Searching among films with (110) faces that contain phosphorus for a chosen ionisation energy

Which of 10 films with (110) faces that contain phosphorus has an ionisation energy of 4.07 eV, within 0.08 eV? To answer this, the ionisation energy of one candidate after another is calculated with r2SCAN in VASP.

Previous calculations supply the mean nearest-neighbour distance of all candidates, as shown in the table below.

\begin{tabular}{lrrr}
\hline
candidate & crystal structure & film & mean nearest-neighbour distance (Å) \\
\hline
BP(110) & zinc blende & 6.4 Å & 1.91 \\
CdSnP2(110) & I-42d & 4.2 Å & 2.45 \\
AlP(110) & zinc blende & 3.9 Å & 2.28 \\
CdGeP2(110) & I-42d & 4.0 Å & 2.30 \\
Al2AsP(110) & Pmn2\_1 & 3.4 Å & 2.31 \\
SrCaPCl(110) & P4/mmm & 12.1 Å & 2.88 \\
MgGeP2(110) & I-42d & 8.2 Å & 2.33 \\
ZnSiP2(110) & I-42d & 7.6 Å & 2.24 \\
AlInP2(110) & I-42d & 8.0 Å & 2.38 \\
TaP(110) & I4\_1md & 8.3 Å & 2.47 \\
\hline
\end{tabular}

In earlier results for films with (110) faces that contain phosphorus, candidates with a larger mean nearest-neighbour distance have mostly had a lower ionisation energy. This is used here to narrow the choice.

Starting with CdGeP2(110), we obtain 5.82 eV. To bring the value down toward the target, we move to a larger mean nearest-neighbour distance with TaP(110), whose mean nearest-neighbour distance is 2.47 Å. Its result is 4.02 eV. This crystal is therefore the one that was looked for, and the search ends here.